Which of 10 crystals of four elements has a mean nearest-neighbour distance of 2.3289 Å, within 0.0300 Å? The mean nearest-neighbour distance is calculated for one candidate at a time with PBEsol in VASP.

The candidates are listed below together with their mean atomic mass, which does not need to be calculated.

| candidate | structure | mean atomic mass (u) |
|---|---|---|
| HfSiGeC | P3m1 | 73 |
| Si2Ge3SnN8 | Imm2 | 36 |
| CdPb2TeSe2 | Imm2 | 135 |
| Mg2Zn2SeS3 | Amm2 | 44 |
| La3Sc2TiO9 | Cmmm | 47 |
| CdAu2SnS4 | I-42m | 94 |
| YScGaAu | P-43m | 100 |
| ScV2N2Cl | P-6m2 | 35 |
| Zr3Hf2CN4 | R-3m | 70 |
| SiSnPbC | P3m1 | 92 |

Among crystals of four elements, a higher mean atomic mass has mostly gone with a larger mean nearest-neighbour distance in earlier results. This trend guides the choice of candidates. Starting with HfSiGeC, the calculated mean nearest-neighbour distance is 2.0852 Å. Since the value is too low, a candidate with a higher mean atomic mass is chosen next. This is CdAu2SnS4, whose mean atomic mass is 94 u, and its result is 2.4693 Å. The last two results, joined by a straight line, meet the target at a mean atomic mass of about 86 u. Of the remaining crystals, SiSnPbC (92 u) is closest. It gives 2.3204 Å. The search is complete after three runs, because this crystal matches the target within the tolerance.